At what biaxial strain in the (001) plane does the volume per atom of TaAlSiGeO8 (I-4m2) come to 10.020 Å³, within a tolerance of 0.010 Å³? Calculations with r2SCAN in VASP are used to find out. For this question the available runs cover -0.5, 0, +0.5 and +1 % only.

A first calculation at -0.5 % returns 9.997 Å³.

The value so far is too low, and since stretching a crystal usually gives it more volume, the next setting to try is 0 %, which gives 10.059 Å³. This search does not end in a match. The results for the neighbouring settings -0.5 % and 0 % lie on either side of the target of 10.020 Å³, each outside the tolerance. The nearer is -0.5 % at 9.997 Å³. By linear interpolation, the target corresponds to about -0.31 %.